The task: find the pressure that gives CsCl (CsCl type) a density of 4.25 g/cm³, within 0.02 g/cm³. We calculate with PBEsol in VASP. We restrict the search to the settings we can compute, which are 0, 0.5, 1, 1.5 and 2 GPa.

We begin with 2 GPa. This gives 4.51 g/cm³. Here pressure raises the density. Our result is too high, so 1.5 GPa is the sensible next step. It yields 4.43 g/cm³. The last two runs give a linear estimate of about 0.38 GPa. We choose 0.5 GPa, the closest setting, and find 4.25 g/cm³. That is close enough to 4.25 g/cm³, and we stop here after three runs.